### Dependence of the mean nearest-neighbour distance of K5AuAsP (P6_3mc) on biaxial strain in the (0001) plane

We searched for the biaxial strain in the (0001) plane at which the mean nearest-neighbour distance of K5AuAsP (P6_3mc) equals 2.900 Å to within 0.001 Å. All runs used LDA as implemented in Quantum ESPRESSO 7.5. The calculations are limited to -1.2, 0, +1.2 and +2.4 %.

A first calculation at 0 % yielded 2.879 Å. So far the result is too low. It is known that stretching a crystal usually moves its atoms apart. The search therefore moves to +2.4 %. There the value is 2.900 Å. This meets the tolerance. In total, the search required two runs.